## The density of states near the Fermi level of crystals of space group Amm2: locating a target value

This example searches among 11 crystals of space group Amm2. The goal is a density of states near the Fermi level of 0.36 states/eV per atom, within 0.02 states/eV per atom. Each run calculates one candidate with optB86b-vdW in VASP. The structures used here come from an earlier relaxation with r2SCAN.

For every candidate we already know the mean atomic mass. The table gives it.

\begin{tabular}{lr}
\hline
candidate & mean atomic mass (u) \\
\hline
Ti3Mo3Si4 & 54 \\
Ta3Nb2N5 & 80 \\
AgAu2Sn & 155 \\
AgAu2Ge & 144 \\
Pd2Pt4Ge3 & 135 \\
TiTaSi4 & 57 \\
SrTiZnNi2 & 64 \\
Ti3W3Si4 & 81 \\
TaVWN3 & 76 \\
InAgAu2 & 154 \\
Ti3Nb3Si4 & 53 \\
\hline
\end{tabular}

Earlier results for crystals of space group Amm2 show that those with a higher mean atomic mass mostly have a lower density of states near the Fermi level. We use this to choose the next candidate.

1. For InAgAu2, the first candidate, we get 0.32 states/eV per atom.
2. We are too low. A crystal with a lower mean atomic mass should help. AgAu2Ge has 144 u and gives 0.35 states/eV per atom.

This is the crystal sought. We found it after two runs.